We look among 12 crystals that contain aluminium for one with a minimum direct gap of 3.7 eV, within 0.2 eV. The minimum direct gap is calculated with PBEsol in GPAW, one candidate after another. Before these calculations, the structures were relaxed with a different method, PBE.

The mean atomic mass of each candidate is already known and is listed in the table below.

| candidate | structure | mean atomic mass (u) |
|---|---|---|
| YSc2AlO6 | R3 | 30 |
| AlGaO3 | R-3 | 29 |
| GaAl3N4 | Pm | 26 |
| Al6Sb2As3P | P3m1 | 55 |
| AlInO3 | R3m | 38 |
| Al3SbAsP | P3m1 | 51 |
| AlGa2SbAs2 | Cm | 73 |
| YAl4N5 | I4/m | 27 |
| Y2Sc3AlN6 | P3m1 | 35 |
| AlH3O3 | P2_12_12_1 | 11 |
| ScAl2BP4 | P3m1 | 29 |
| Al3GaO6 | Cm | 25 |

For crystals that contain aluminium, earlier results indicate that the minimum direct gap is mostly smaller where the mean atomic mass is higher. The choice of candidates follows this trend.

For YAl4N5, the first candidate, the calculation yields 2.7 eV.

Too low. Following the rule of thumb, we move to a lower mean atomic mass and calculate AlH3O3 (11 u), which gives 5.6 eV.

If the value changed linearly with the mean atomic mass, the target would lie at about 21 u. Of the candidates still open, Al3GaO6 (25 u) is the closest, and it gives 3.8 eV.

With this value inside the tolerance, the search is complete after three runs, and this crystal is the one sought.